Search for the thickness of a film with (11-20) faces that gives InCuO2 (R-3m) a target mean nearest-neighbour distance

The question is at which thickness of a film with (11-20) faces the mean nearest-neighbour distance of InCuO2 (R-3m) reaches 1.895 Å, within 0.001 Å. Calculations with CHGNet 0.3.0 in the chgnet package answer it. Runs are possible only at the following settings: 5, 6.7, 8.4 and 10.1 Å.

The first run is made at 8.4 Å. It gives 1.908 Å. The result lies above the target. The direction of change is not yet known. A second run follows at 5 Å. It gives 1.895 Å. The condition is fulfilled. No further runs are needed.